Task: among 15 crystals of two elements, identify one whose density is 8.43 g/cm³ to within 0.40 g/cm³. The density is obtained with PBEsol calculations in CP2K 2026.2, one crystal at a time.

For every candidate the mean atomic mass is known in advance:

| candidate | structure | mean atomic mass (u) |
|---|---|---|
| NiSn | NiAs type | 88.7 |
| Ca2Si | antifluorite | 36.1 |
| TiPt3 | Cu3Au type | 158.3 |
| BSb | zinc blende | 66.3 |
| CuO | zinc blende | 39.8 |
| TaMo | CsCl type | 138.4 |
| SrSi | Cmcm | 57.9 |
| GeTe | zinc blende | 100.1 |
| Zr10Sn7 | P-31m | 102.5 |
| NbO | Pm-3m | 54.5 |
| In3Au | P4_2/mnm | 135.4 |
| GaN | WC type | 41.9 |
| Hf2Ag | I4/mmm | 155.0 |
| NbAs | WC type | 83.9 |
| RhPb | NiAs type | 155.1 |

For crystals of two elements, earlier results show the density is mostly higher where the mean atomic mass is higher. That points the way.

1. The calculation for GaN, taken first, gives 6.87 g/cm³.
2. Since the value falls short of the target, we choose a higher mean atomic mass: SrSi (57.9 u), which gives 3.58 g/cm³.
3. Against expectation, SrSi moved away from the target. The mean atomic mass is therefore not decisive on its own. The search continues. Since the value falls short of the target, we choose a higher mean atomic mass: Zr10Sn7 (102.5 u), which gives 7.54 g/cm³.
4. Too low, so In3Au is tried next, with its higher mean atomic mass of 135.4 u. Result: 8.64 g/cm³.

We have found the crystal matching 8.43 g/cm³, after four runs.